Which of 10 crystals of two elements has a minimum direct gap of 9.73 eV, within 0.40 eV? The minimum direct gap is calculated for one candidate at a time, with TASK in GPAW. The calculations use structures that had previously been relaxed with PBE. The mean atomic mass is already known for each candidate and is listed below.

| candidate | structure | mean atomic mass (u) |
|---|---|---|
| MgTe2 | Pa-3 | 93.2 |
| SrF2 | fluorite | 41.9 |
| InP | wurtzite | 72.9 |
| SiGe3 | P-4m2 | 61.5 |
| BaF2 | fluorite | 58.4 |
| CaF2 | fluorite | 26.0 |
| InAs | zinc blende | 94.9 |
| SnC | P3m1 | 65.4 |
| GaN | wurtzite | 41.9 |
| SiGe3 | P3m1 | 61.5 |

The choice is guided by earlier results for crystals of two elements, which show that those with a higher mean atomic mass mostly have a smaller minimum direct gap.

The search opens with SiGe3 (P-4m2). Its minimum direct gap is 1.20 eV. Too low. We move to a lower mean atomic mass and take SrF2, whose mean atomic mass is 41.9 u. The result is 10.30 eV. Too high. We move to a higher mean atomic mass and take BaF2, whose mean atomic mass is 58.4 u. The result is 9.80 eV. This crystal is therefore the one that was sought, and the search ends here.